Search over pressure for a specified lattice parameter c of TaVCo6 (P-6m2)

For TaVCo6 (P-6m2), the pressure is sought at which the lattice parameter c equals 4.010 Å to within 0.003 Å. The lattice parameter c is calculated with r2SCAN using GPAW. Calculations could be carried out only at the following settings: 0, 4, 8 and 12 GPa.

The series began at 4 GPa, with a result of 4.043 Å. Since the value so far is too high and pressure usually shortens the lattice parameters, the search continued with 12 GPa. This run gave 4.010 Å. The target is thus met within the tolerance, and the search concludes.